**Dependence of the in-plane stress of Ca2SiO4 (Pnma) on the biaxial strain in the (100) plane**

At what biaxial strain in the (100) plane does the in-plane stress of Ca2SiO4 (Pnma) come to 3.33 GPa, within 0.30 GPa? To find out, calculations were run with PET-OMat-S in UPET. Calculations are available only at the settings -2, -1, +1 and +2 %.

Starting at −2 %, the calculation produces −3.33 GPa. At this stage the value was too low. It is known that more stretching needs more tensile stress. The search therefore turned to +1 %, and the result was 1.64 GPa. The last two results, joined by a straight line, point to about +2.0 %. Since the nearest available setting is +2 %, the next run is made there. It gives 3.19 GPa. This meets the target of 3.33 GPa within the tolerance, and the search concludes after three runs.